### A wanted volume per atom among crystals that contain tin

Task: among 11 crystals that contain tin, find one with a volume per atom of 17.31 Å³, within 0.50 Å³. The volume per atom is calculated one candidate at a time with vdW-DF-cx in SIESTA.

Known in advance, the mean atomic mass of each candidate is listed below:

| candidate | mean atomic mass (u) |
|---|---|
| Sc2SnTe4 (R-3m) | 102.7 |
| CuSn3O4 (P4mm) | 60.5 |
| Ti3SnN4Cl4 (Cmm2) | 38.3 |
| W3SnSe4S4 (Pmm2) | 92.9 |
| Au2SnPbS5 (P3m1) | 97.8 |
| ZnSnS2 (P-6m2) | 62.1 |
| BaSnO3 (cubic perovskite) | 60.8 |
| In2Au3SnBi3 (P3m1) | 174.0 |
| MgZn2Sn3O6 (P3m1) | 50.6 |
| Mg2HgSn2S5 (I4/mmm) | 64.7 |
| PtSnSe3S (Pm) | 97.1 |

The choice rests on earlier results for crystals that contain tin. There, the volume per atom is mostly larger where the mean atomic mass is higher.

First up: Sc2SnTe4. Result: 31.78 Å³.

Too high. A crystal with a lower mean atomic mass comes next: Ti3SnN4Cl4, at 38.3 u. It gives 17.52 Å³.

That matches 17.31 Å³ within the tolerance, so this is the crystal.